For Ti5NiSi2B (Amm2), we look for the biaxial strain in the (001) plane that brings the mean nearest-neighbour distance to 2.384 Å, within 0.002 Å. Each setting is calculated with CHGNet 0.3.0, using the chgnet package. The available settings are -1, 0, +1 and +2 %. Runs at other values are not possible.

The first run, at 0 %, gives 2.394 Å. The value so far is too high. Since stretching a crystal usually moves its atoms apart, the next setting should lie on the side that corrects this, so the next run uses -1 %. It gives 2.385 Å. With this, the target 2.384 Å is met within the tolerance. The search is complete.